# On the thickness of a film with (11-20) faces required for a given mean nearest-neighbour distance of TiW2CN2 (P-6m2)

At what thickness of a film with (11-20) faces does the mean nearest-neighbour distance of TiW2CN2 (P-6m2) reach 2.078 Å, to within 0.002 Å? This question is addressed here by calculations with r2SCAN in the unnamed code. The set of settings at which calculations were possible is limited to 4.3, 5.7, 7.2 and 8.6 Å.

At 4.3 Å, the initial run yields 2.039 Å. A value that is too low at an extreme setting leaves only one direction open. Accordingly, 7.2 Å was examined next, and it gave 2.079 Å. The target is thus reached within the tolerance, and the search ends here.